The search asks which of 9 crystals of two elements has a volume per atom of 11.495 Å³, within 0.600 Å³. The volume per atom is calculated with RPBE in VASP, one candidate at a time.

The following table lists the candidates together with their mean atomic masses, which were available beforehand.

| candidate | mean atomic mass (u) |
|---|---|
| TaGe (zinc blende) | 126.8 |
| VO2 (rutile) | 27.6 |
| NbO2 (rutile) | 41.6 |
| TaAs2 (P6_222) | 110.3 |
| MgO2 (I4_1/amd) | 18.8 |
| PtGe (zinc blende) | 133.9 |
| ScN (rock salt) | 29.5 |
| PdTe2 (CdI2 type) | 120.5 |
| HfB2 (P6/mmm) | 66.7 |

Earlier results for crystals of two elements show that those with a higher mean atomic mass mostly have a larger volume per atom, and this guided the choice of candidates.

Calculating TaGe first yields a volume per atom of 25.722 Å³. To bring the value down, the search turns to VO2, which has a lower mean atomic mass of 27.6 u. Its result is 10.260 Å³. According to a linear estimate based on the last two results, a mean atomic mass of about 35.5 u should meet the target. Of the remaining candidates, ScN lies closest at 29.5 u, and the calculation returns 11.791 Å³. This crystal is the one that was looked for, and the search stopped here.